For Zn2AlGa3O8 (R-3m), the aim is a minimum direct gap of 2.80 eV, within 0.02 eV, and the biaxial strain in the (0001) plane needed for it is sought through calculations with PBEsol in VASP. Runs could be performed at -0.75, 0, +0.75 and +1.5 % and at no other settings.

Starting at +1.5 %, the value obtained is 2.66 eV. With the first run placed at the extreme end of the range and its result too low, the search could only move in one direction. +0.75 % was therefore tried next, giving 2.79 eV. Since this is within the tolerance of the target value, the search was complete after two runs.